For Mg2Ge (antifluorite), we look for the thickness of a film with (111) faces at which the minimum direct gap comes to 0.643 eV, allowing 0.008 eV either way. We use PBEsol in GPAW 26.7.0 for each calculation. One practical point before we go on: calculations can be done only at 3.7, 7.3, 11 and 14.7 Å.

The calculation at 14.7 Å comes first and gives 0.808 eV. Here is what we know so far: the first run used the end of the range, and its value is too high. The remaining settings all lie on one side of it. Trying 11 Å next, we get 0.785 eV.

Since the last step helped but fell short, the next run goes further, to 7.3 Å. It gives 0.777 eV. Good direction, but not enough. We try 3.7 Å, further on, which gives 0.644 eV. We have hit the target of 0.643 eV closely enough, so no more runs are needed. In total the search took four runs.